The question is which of 13 crystals of three elements has a refractive index within 0.020 of 2.010. r2SCAN+D3(BJ)-ATM calculations in the unnamed code are done for one candidate at a time. The geometries were taken from earlier relaxations with r2SCAN. Earlier calculations provide the minimum direct gap for all candidates, as listed below.

```json
[
  {"candidate": "HfTi3O8", "structure": "C222", "minimum direct gap (eV)": 2.7},
  {"candidate": "Ba3P2O8", "structure": "R-3m", "minimum direct gap (eV)": 6.0},
  {"candidate": "ScCuS2", "structure": "I-42d", "minimum direct gap (eV)": 1.5},
  {"candidate": "Sr3Ta2O8", "structure": "R-3m", "minimum direct gap (eV)": 4.9},
  {"candidate": "HfSn3O8", "structure": "C222", "minimum direct gap (eV)": 3.2},
  {"candidate": "Sc2Ge2O7", "structure": "C2/m", "minimum direct gap (eV)": 5.2},
  {"candidate": "YNbO4", "structure": "C2/m", "minimum direct gap (eV)": 4.4},
  {"candidate": "HfTiO4", "structure": "Pmc2_1", "minimum direct gap (eV)": 3.5},
  {"candidate": "MgZnO2", "structure": "Pmc2_1", "minimum direct gap (eV)": 2.7},
  {"candidate": "ZrTi3O8", "structure": "Pm", "minimum direct gap (eV)": 3.6},
  {"candidate": "HfSi3O8", "structure": "C222", "minimum direct gap (eV)": 5.7},
  {"candidate": "Zr3HfO8", "structure": "C222", "minimum direct gap (eV)": 4.6},
  {"candidate": "Ba3As2O8", "structure": "R-3m", "minimum direct gap (eV)": 5.4}
]
```

The choice was guided by earlier results for crystals of three elements, in which a larger minimum direct gap mostly comes with a lower refractive index. The first candidate is HfTi3O8, with a refractive index of 2.329. Since the value is too high, the next candidate should have a larger minimum direct gap. YNbO4 (4.4 eV) is chosen and gives 1.994. The search ends here, as this crystal fits the target. In total, two runs were made.